For C (single layer), the aim is to locate the share of C replaced by Si at which the mean nearest-neighbour distance equals 1.6164 Å within 0.0400 Å. The runs below were done with CHGNet 0.3.0 in the chgnet package. Calculations for this entry are available only at 0, 37.5, 62.5, 87.5 and 100 %.

At 0 %, the starting point, the calculation yields 1.4249 Å.

The opening run sat at the end of the available range and fell short of the target. Only one direction is left to try, so 62.5 % follows, with a result of 1.8472 Å.

By a linear estimate from the last two runs, the target should lie near 28 %. Using the closest available setting, 37.5 %, gives 1.5980 Å.

This meets the target of 1.6164 Å within the tolerance, and the search is complete.